**Which of the crystals that contain antimony has the shear modulus we want**

Out of 13 crystals that contain antimony, we want the one with a shear modulus of 55.41 GPa, give or take 2.00 GPa. Each candidate gets its own AM05 run in SIESTA 5.4.2. Earlier calculations gave the volume per atom for every candidate. The table lists them.

| candidate | structure | volume per atom (Å³) |
|---|---|---|
| Li2TaSbO6 | R-3 | 10.8 |
| GaSb | wurtzite | 29.2 |
| GaAlSb2 | R3m | 29.4 |
| Ga2SbP | P-4m2 | 24.7 |
| In4Sb3P | P-43m | 32.9 |
| NiSb | NiAs type | 17.0 |
| GaIn2Sb3 | P3m1 | 33.4 |
| AlGaSbAs | P3m1 | 26.1 |
| ScSb | P6_3/mmc | 30.8 |
| Ga2InSb3 | Imm2 | 31.1 |
| BaMg2Sb2 | P-3m1 | 32.0 |
| TaAg2SbO6 | R-3 | 12.1 |
| Ta2SbPS2 | Cm | 18.6 |

Earlier results for crystals that contain antimony show a pattern. Those with a larger volume per atom mostly have a lower shear modulus. We use that to pick the next candidate. First candidate: Li2TaSbO6. Result: 98.00 GPa. Too high. So next we want a larger volume per atom. That's AlGaSbAs, at 26.1 Å³. It gives 35.23 GPa. From the last two points, a straight line gives a volume per atom of roughly 21.2 Å³. Ta2SbPS2 is closest among the rest, at 18.6 Å³. We get 40.80 GPa. The value is too low, so we move to a smaller volume per atom. We take TaAg2SbO6 (12.1 Å³) and get 70.24 GPa. Draw a straight line through the last two results. Target at a volume per atom of about 15.4 Å³. So we take NiSb, whose volume per atom is 17.0 Å³. That gives 55.85 GPa. Target met. NiSb gives 55.85 GPa, after five runs in total.